The band gap of crystals of space group Pm that contain nitrogen compared with a target value

Using PBE in Quantum ESPRESSO 7.5, we calculate the band gap of 12 crystals of space group Pm that contain nitrogen one by one until one reaches 2.250 eV, within 0.090 eV. The mean atomic mass of each candidate is already known and is listed in the table below.

```
candidate,mean atomic mass (u)
Ga3BiN4,59.3
Al5InN6,27.8
HfSi3Pb2N8,56.4
AlGa2AsN4,37.2
LuSbPNF2,63.3
Sc3AlN4,27.2
B3As3N8,26.4
Si2PbN4,45.6
Al3InN4,31.5
Al7InN8,26.0
YAl3N4,28.2
Sc2AlGaIn2N6,41.7
```

To choose among the candidates, we use what earlier results for crystals of space group Pm that contain nitrogen show: a higher mean atomic mass mostly comes with a smaller band gap.

The first candidate is Si2PbN4, with a band gap of 0.805 eV.

The result falls short, and the next choice is Al7InN8, whose mean atomic mass of 26.0 u is lower. It yields 2.547 eV.

A straight line through the last two results puts the target at a mean atomic mass of about 29.3 u. Of the candidates left, YAl3N4 comes nearest (28.2 u), and it gives 2.215 eV.

That is within the tolerance of the target, and this crystal is the one we wanted.